**Which of the crystals of space group Pmm2 meets a target minimum direct gap?**

Among 8 crystals of space group Pmm2, we seek one with a minimum direct gap of 1.43 eV to within 0.08 eV, calculating the minimum direct gap with LDA in CP2K for one candidate at a time. The crystal structures had previously been relaxed with PBE+D3(BJ). For each candidate, the mean atomic mass is available in advance and is shown below.

| candidate | mean atomic mass (u) |
|---|---|
| AlB7N8 | 13.42 |
| Al3GaB4N8 | 19.12 |
| B2PN | 16.65 |
| CdSnO2 | 65.78 |
| ZnSn3O4 | 60.69 |
| Al3InB4N8 | 21.94 |
| AlB3N4 | 14.43 |
| MgSnO2 | 43.75 |

Previous results for crystals of space group Pmm2 reveal an inverse correlation: those with a higher mean atomic mass mostly exhibit a smaller minimum direct gap. This informs the order of evaluation.

The first candidate, AlB3N4, gives a minimum direct gap of 2.75 eV.

As this exceeds the target, a crystal with a higher mean atomic mass is chosen next: MgSnO2, with 43.75 u, which gives 1.44 eV.

The target is reproduced within the tolerance, and this crystal is accordingly selected.